### Tuning the minimum direct gap of MgO (P6_3/mmc) through the pressure

For MgO (P6_3/mmc), the minimum direct gap is to be brought to 3.687 eV, within 0.030 eV, by varying the pressure. Calculations with PBE in FLEUR MaX-R8.1 supply the values. The structures used here are those obtained by relaxation with PBEsol. The accessible settings are limited to 0, 4, 8, 12 and 16 GPa.

The search begins at 0 GPa, which gives 3.404 eV. A value too low at the extreme setting leaves settings on one side only. Of these, 4 GPa comes next. Its result is 3.552 eV. The last two runs, joined by a straight line, meet the target near 7.6 GPa. Of the available settings, 8 GPa is closest. It gives 3.687 eV. With the target at 3.687 eV, the result falls within the tolerance. The search therefore stops.

For reference, the runs are tabulated below in the sequence in which they were carried out.

| pressure (GPa) | minimum direct gap (eV) |
|---|---|
| 0 | 3.404 |
| 4 | 3.552 |
| 8 | 3.687 |